# Biaxial strain in the (001) plane needed for a chosen minimum direct gap in CsI (rock salt)

For CsI (rock salt), I need the biaxial strain in the (001) plane that brings the minimum direct gap to 3.82 eV, within 0.01 eV. The runs use PBEsol in VASP. I can only run the calculation at -3, -1.5, 0, +1.5 and +3 %.

I begin with -1.5 % and get 3.93 eV. Above the target. To find the direction, I add a run at 0 %. It gives 3.89 eV.

A linear estimate gives about +2.6 %. I take +3 %, the nearest setting, and get 3.76 eV. A straight line through the last two runs reaches the target at about +1.6 %. The nearest setting available is +1.5 %, which gives 3.82 eV. This result is within the tolerance, so no further runs are needed.